Calculations with revPBE in GPAW were performed for one candidate at a time, in order to identify among 11 crystals that contain nickel one whose maximum atomic spin moment is 1.6 μB, within 0.1 μB. Prior to these calculations, the structures were relaxed with PBE.

The density of states near the Fermi level of each candidate, as known from earlier calculations, is listed in the following table.

<table>
<tr><th>candidate</th><th>structure</th><th>DOS within 0.2 eV of the Fermi level (states/eV per atom)</th></tr>
<tr><td>Co2Ni2PtSi3</td><td>Pm</td><td>0.7</td></tr>
<tr><td>Mn2NiAuAs2</td><td>R3m</td><td>0.2</td></tr>
<tr><td>MnFeNi2</td><td>P4/mmm</td><td>0.8</td></tr>
<tr><td>Mn2NiAuSb2</td><td>R3m</td><td>0.2</td></tr>
<tr><td>CoNiPdRu</td><td>Pmmm</td><td>1.2</td></tr>
<tr><td>FeCo2Ni</td><td>P4mm</td><td>0.8</td></tr>
<tr><td>Fe2Ni</td><td>I4/mmm</td><td>0.8</td></tr>
<tr><td>Mn2NiAuPb2</td><td>R3m</td><td>0.5</td></tr>
<tr><td>FeCoNi2</td><td>F-43m</td><td>1.1</td></tr>
<tr><td>CoNiO2</td><td>R-3m</td><td>0.7</td></tr>
<tr><td>Co2NiIr</td><td>Pmmm</td><td>1.5</td></tr>
</table>

In the search, use was made of the tendency, seen in earlier results for crystals that contain nickel, of a higher density of states near the Fermi level to go mostly with a smaller maximum atomic spin moment. For Fe2Ni, the first candidate, the calculation gave 2.6 μB. A crystal with a higher density of states near the Fermi level was needed after this high value, and CoNiPdRu, at 1.2 states/eV per atom, was calculated, giving 1.9 μB. Drawing a straight line through the last two results gives a density of states near the Fermi level of about 1.4 states/eV per atom. Calculation of Co2NiIr, the nearest remaining candidate at 1.5 states/eV per atom, yielded 1.6 μB. The search was accordingly concluded, this crystal being the one that was looked for.